The task is to find a crystal with an electron affinity of 4.1 eV, within 0.1 eV, among 15 films with (001) faces that contain oxygen. Calculations run one by one with LDA in VASP.

Known band gaps from earlier calculations, listed by candidate:

| candidate | crystal structure | film | band gap (eV) |
|---|---|---|---|
| Si5Se2O8(001) | – | 9 Å, Se at the surface | 2.187 |
| Mg2SO(001) | – | 8 Å, S at the surface | 0.405 |
| SiGeO4(001) | P-42_1m | 11.1 Å | 1.067 |
| MgSiO3(001) | Pnma | 7.1 Å | 3.466 |
| Si5S2O8(001) | – | 9 Å, S at the surface | 2.759 |
| TaNO(001) | P2_1/c | 7.6 Å | 1.749 |
| MgTi2O5(001) | Cmcm | 4.9 Å | 2.695 |
| TiO2(001) | rutile | 11.7 Å | 2.301 |
| WPbO4(001) | I4_1/a | 5.8 Å | 2.500 |
| AlGaO3(001) | C2/m | 11.0 Å | 1.606 |
| Ta2O5(001) | C2/m | 3.4 Å | 0.840 |
| HfWO4(001) | P2_1/c | 5.1 Å | 0.942 |
| MgO(001) | rock salt | 4.2 Å | 3.478 |
| Na4Br2O(001) | I4/mmm | 21.8 Å | 2.116 |
| Ba2SnO4(001) | I4/mmm | 6.6 Å | 2.476 |

Guide for this search: among films with (001) faces that contain oxygen, those with a larger band gap mostly have a smaller electron affinity. This comes from earlier results.

The first candidate is SiGeO4(001). Its electron affinity comes out as 5.6 eV.

The value is too high, so the search moves to a larger band gap. Si5Se2O8(001) has 2.187 eV, and its result is 4.5 eV.

Drawing a straight line through the last two results gives a band gap of about 2.594 eV. WPbO4(001), at 2.500 eV, is the nearest candidate left. Its result is 3.8 eV.

Linear estimate: band gap about 2.366 eV. Closest left: TiO2(001), at 2.301 eV. Value: 4.1 eV.

This is the crystal that was looked for. The search ends here.